## Screening of crystals of two elements for a specified density

The question is which of 11 crystals of two elements has a density of 3.8 g/cm³, within 0.2 g/cm³. The density is calculated with LDA in CP2K, one candidate at a time.

The following table lists the candidates with their previously known mean atomic masses.

```
candidate  structure  mean atomic mass (u)
LaZn5         P6/mmm                 77.63
Sc2O3       P4_2/mcm                 27.58
GeS2            Pa-3                 45.58
Si13C             R3                 26.94
LaIn       CsCl type                126.86
FeO        rock salt                 35.92
Pb2C            Imma                142.14
MnTe       rock salt                 91.27
TiSe2       P4_2/nmc                 68.60
AlSe           P-6m2                 52.98
Al2Ni      CdI2 type                 37.55
```

The choice was guided by earlier results for crystals of two elements, in which a higher mean atomic mass usually accompanied a higher density. The first candidate is LaIn, whose density comes out as 7.3 g/cm³. Too high a value calls for a lower mean atomic mass, so TiSe2, with 68.60 u, follows and gives 5.7 g/cm³. The result lies above the target, and the search moves to a lower mean atomic mass. For FeO (35.92 u) the calculation yields 6.5 g/cm³. With FeO, the result moved away from the target despite the rule of thumb, a sign that the mean atomic mass does not account for everything. As the value is above the target, Si13C is chosen next for its lower mean atomic mass of 26.94 u, and it gives 2.5 g/cm³. From the last two results, a linear estimate points to a mean atomic mass of about 29.86 u. Among the crystals not yet calculated, Sc2O3 lies nearest, at 27.58 u, and gives 3.7 g/cm³. Its result meets the target of 3.8 g/cm³ within the tolerance, which identifies it as the crystal sought.